The question was at which strain along [001] under uniaxial stress Ga2CdTe4 (I-4) would have a volume per atom of 33.52 Å³, to within 0.01 Å³. Calculations with PBE in Quantum ESPRESSO 7.5 were used to answer it. For this question, the available settings were -1.5, -0.75, 0, +0.75 and +1.5 %, and each run used one of these values.

The first setting tried was -1.5 %, and the result was 33.34 Å³. At this point the value was too low. From physics, stretching a crystal usually gives it more volume. Following this, 0 % was run next and gave 33.46 Å³. A linear estimate based on the last two runs gave about +0.75 %. The run at the nearest available setting, +0.75 %, gave 33.52 Å³. This result was close enough to the target of 33.52 Å³, and the search was stopped after three runs.

For reference, the runs from this section were collected in the following table in the order they were made.

| strain (%) | volume per atom (Å³) |
|---|---|
| -1.5 | 33.34 |
| 0 | 33.46 |
| 0.75 | 33.52 |